For GaInSnO5 (P2/m), the minimum direct gap depends on the biaxial strain in the (001) plane. Runs with PBE in VASP find the biaxial strain in the (001) plane that gives 1.23 eV, within 0.01 eV. Calculations can be done at -4.5, -3, -1.5 and 0 % and at no other setting.

The search starts at -3 %. The result is 1.45 eV. The result lies above the target. A second run at -4.5 % is needed to find the direction. It gives 1.53 eV. The last two runs define a straight line. It meets the target near +1.1 %. The closest setting is 0 %, which gives 1.24 eV. This is close enough. The search stops.